Among 8 cadmium-doped crystals that contain nitrogen, the one with a change in volume per atom of 2.27 %, within 0.10 %, was sought. The change in volume per atom was calculated for one candidate at a time at the LDA level with VASP 6.6.1. Values of the distance to the site's neighbours are available from earlier calculations for all candidates and are collected in the following table.

```
candidate  crystal structure                      defect  mean distance to neighbours (Å)
GaIn3N4                   Pm  Cd-doped, cell of 32 atoms                           2.2264
Nb3Ga3N8                 P-6  Cd-doped, cell of 28 atoms                           2.1480
Sc2VN3                 P-3m1  Cd-doped, cell of 24 atoms                           2.2443
Al5GaPN5                P3m1  Cd-doped, cell of 36 atoms                           2.1942
GaIn2N3                 P3m1  Cd-doped, cell of 36 atoms                           2.2512
AlN                 wurtzite  Cd-doped, cell of 36 atoms                           2.1460
In5BN6                  P31m  Cd-doped, cell of 36 atoms                           2.2809
YScAlN3                 P3m1  Cd-doped, cell of 24 atoms                           2.3729
```

Among cadmium-doped crystals that contain nitrogen, a larger distance to the site's neighbours has been found in earlier results to go mostly with a smaller change in volume per atom, and the selection was guided accordingly.

1. The first candidate was Cd-doped In5BN6, for which a change in volume per atom of 0.13 % was obtained.
2. The result lay below the target. Accordingly, a candidate with a smaller distance to the site's neighbours was selected, namely Cd-doped Al5GaPN5 (2.1942 Å), which gave 2.22 %.

This crystal is therefore the one that was sought, and the search was ended.